# A crystal with a chosen minimum direct gap among crystals with the rock-salt structure

Using LDA in FLEUR, the minimum direct gap was calculated for one candidate at a time, to find which of 14 crystals with the rock-salt structure reaches 1.9 eV, within 0.2 eV. The geometries used here come from an earlier relaxation with PBEsol, not with the method that produced the tabulated values.

We already know the mean atomic mass for all candidates, as shown below.

```
candidate  mean atomic mass (u)
PbTe                        167
PbS                         120
LiF                          13
CsI                         130
CsCl                         84
KI                           83
PbSe                        143
LiH                           4
BaS                          85
AgCl                         72
CaTe                         84
SrTe                        108
NaH                          12
CsH                          67
```

Earlier data on crystals with the rock-salt structure point the way here. Those with a higher mean atomic mass mostly show a smaller minimum direct gap.

The search begins with NaH, which gives 4.4 eV. That is too high, so a crystal with a higher mean atomic mass comes next: CsH, with a mean atomic mass of 67 u. It gives 1.9 eV. This crystal is the one we were looking for, so the search stops here.